My goal was to find, among 14 crystals of four elements, one whose heat capacity at 300 K comes to 23.4 J/(K·mol of atoms) within 0.2 J/(K·mol of atoms). I ran PBEsol calculations in VASP 6.6.1 for one candidate at a time.

The table below lists the volume per atom of each candidate, which I took from earlier calculations.

```
candidate	volume per atom (Å³)
Lu3YNi4Sb4 (P-43m)	19.9
MgCdGe2O6 (R3)	10.6
Si2SnPbO8 (Cmmm)	10.4
CaZnAsF (P4/nmm)	17.0
Na2In2Se3S (Cm)	23.0
K2HgSnTe4 (I-42m)	33.1
In2CuAgTe4 (I-4)	31.3
Al2GaSb2P (P3m1)	25.9
Ba3SrBr2N2 (Pm)	27.1
ScGaIn2N4 (R-3m)	11.5
Sc2AlInN4 (R-3m)	10.8
LuY3Ni4Sb4 (P-43m)	20.3
Mg2Cu2SnSb (P-4m2)	19.4
Al3NiPtRh (P4mm)	13.1
```

Among crystals of four elements, a larger volume per atom has mostly gone with a higher heat capacity at 300 K in earlier results. I let that steer which candidate to try.

For Lu3YNi4Sb4, my first calculation, I got 24.2 J/(K·mol of atoms). Too high. Next I took CaZnAsF, whose volume per atom is smaller (17.0 Å³), and got 23.8 J/(K·mol of atoms). From a linear estimate based on the last two results, the target should be near a volume per atom of 14.1 Å³. The closest remaining candidate is Al3NiPtRh, at 13.1 Å³, which gave 23.4 J/(K·mol of atoms). So this one fits, and I did not need to look further.